Which share of Zn replaced by Cd brings the density of ZnO (zinc blende) to 6.07 g/cm³? We accept anything within 0.03 g/cm³. To find out, we run PBE in VASP 6.6.1. The catch is that runs exist for 0, 25, 50, 75 and 100 % and for nothing in between.

The first run is at 25 %. It gives 5.75 g/cm³.

The result is too low. We need a second point to see the trend. At 50 % we get 5.98 g/cm³.

The trend is right. We just need more of it, so we run at 100 %. That gives 6.23 g/cm³.

Draw a straight line through the last two runs. It hits the target at about 68 %. The nearest setting we can use is 75 %, and it gives 6.14 g/cm³.

The target 6.07 g/cm³ is between two neighbouring settings, 50 % and 75 %. Each result is outside the tolerance. The closer of the two is 75 %, which gives 6.14 g/cm³. If we connect the two results with a straight line, it reaches the target at about 64 %.